Search over 12 crystals that contain silicon for a reflectance at 589 nm of 15.12 %, to within 2.00 %. Calculations: r2SCAN in VASP 6.6.1, one crystal at a time. Band gap for each candidate, from earlier calculations:

```json
[
  {"candidate": "SiPb6O8", "structure": "F-43m", "band gap (eV)": 2.59},
  {"candidate": "CaAg2SiS4", "structure": "I222", "band gap (eV)": 0.91},
  {"candidate": "SiGe6O8", "structure": "F-43m", "band gap (eV)": 2.77},
  {"candidate": "Ca12Si3SnO4", "structure": "Im-3m", "band gap (eV)": 0.17},
  {"candidate": "Fe4Co2SiGe", "structure": "Pmn2_1", "band gap (eV)": 0.00},
  {"candidate": "CdCu2SiSe4", "structure": "I-42m", "band gap (eV)": 0.75},
  {"candidate": "W2Mo4Si3", "structure": "C2", "band gap (eV)": 0.00},
  {"candidate": "SiSn6O8", "structure": "F-43m", "band gap (eV)": 1.73},
  {"candidate": "CuSiPS", "structure": "R3m", "band gap (eV)": 0.36},
  {"candidate": "Ca2AgAu3Si2S8", "structure": "P2", "band gap (eV)": 1.34},
  {"candidate": "Nb5Si3", "structure": "P6_3/mcm", "band gap (eV)": 0.00},
  {"candidate": "Zn2Cu4SiGeSe8", "structure": "Amm2", "band gap (eV)": 0.28}
]
```

Guide for the search: among crystals that contain silicon, the band gap and the reflectance at 589 nm have mostly moved in opposite directions in earlier results, a larger band gap going with a lower reflectance at 589 nm.

Run 1: W2Mo4Si3, with a reflectance at 589 nm of 52.79 %. That is above the target. Moved to a larger band gap with SiPb6O8, at 2.59 eV. Result: 16.43 %. This is the crystal sought (target 15.12 %). Search stopped after two runs.